Among 10 films that contain antimony, one with an ionisation energy of 5.09 eV is sought. The tolerance is 0.01 eV. Candidates are calculated one after another with r2SCAN in the unnamed plane-wave code.

The following table gives the band gap of each candidate. The values come from earlier calculations.

| candidate | crystal structure | film | band gap (eV) |
|---|---|---|---|
| Al2Ga3InSb6(10-10) | P31m | 6.6 Å | 0.805 |
| In5Sb2AsP2(010) | Cm | 6.5 Å | 0.669 |
| Zn7Al7Sb2P5S7(11-20) | – | 13 Å, Sb at the surface | 1.907 |
| Al2Ga3Sb4As(100) | Imm2 | 6.4 Å | 0.210 |
| PtSbAs(001) | P2_13 | 12.4 Å | 0.155 |
| AlGa2SbAs2(11-20) | P3m1 | 10.3 Å | 0.911 |
| AgSbS(100) | Pnma | 18.5 Å | 0.435 |
| GaBSb2(11-20) | R3m | 4.0 Å | 1.126 |
| Al4Sb3As(11-20) | R3m | 10.7 Å | 0.868 |
| GaAlSb2(110) | I-42d | 13.0 Å | 0.891 |

Among films that contain antimony, a larger band gap mostly goes with a higher ionisation energy. The search uses this to pick candidates. A first calculation for PtSbAs(001) yields an ionisation energy of 4.96 eV. Too low a value calls for a larger band gap. The next candidate is AgSbS(100), at 0.435 eV. The result is 4.81 eV. The result for AgSbS(100) departs from the expected trend. The band gap does not account for everything. Further candidates follow. Since the value is too low, the search turns to a larger band gap, choosing AlGa2SbAs2(11-20) (0.911 eV). It gives 5.09 eV. This value is close enough to the target. No further crystal is checked.